### Searching crystals of space group P4mm for a specified maximum zone-centre phonon frequency without LO shift

The aim is to identify, among 9 crystals of space group P4mm, a crystal whose maximum zone-centre phonon frequency without LO shift is 105 cm⁻¹ within 20 cm⁻¹. Candidates are calculated sequentially with MACE-MPA-0, using MACE. The table below lists the mean nearest-neighbour distance of each candidate, taken from earlier calculations.

\begin{tabular}{lr}
\hline
candidate & mean nearest-neighbour distance (Å) \\
\hline
ZrTi2NbN4 & 2.1117 \\
ZnCo3PdPt3 & 2.6544 \\
Ni3Ag3Sn2 & 2.6912 \\
NaLiFe2Sb2 & 2.7308 \\
Hf2Ge2TeO & 2.6189 \\
GaTlTeSe & 3.1165 \\
ZrRuPb2O6 & 2.1369 \\
Fe2NiPt & 2.5774 \\
AlCoRuSn & 2.6210 \\
\hline
\end{tabular}

For crystals of space group P4mm, earlier results indicate that the maximum zone-centre phonon frequency without LO shift is mostly lower where the mean nearest-neighbour distance is larger. This trend is used to select the next candidate.

Starting with NaLiFe2Sb2, the calculated maximum zone-centre phonon frequency without LO shift is 370 cm⁻¹. The result is too high. The next candidate therefore has a larger mean nearest-neighbour distance: GaTlTeSe, at 3.1165 Å, which gives 97 cm⁻¹. This meets the target within the tolerance, and the crystal sought is thus identified.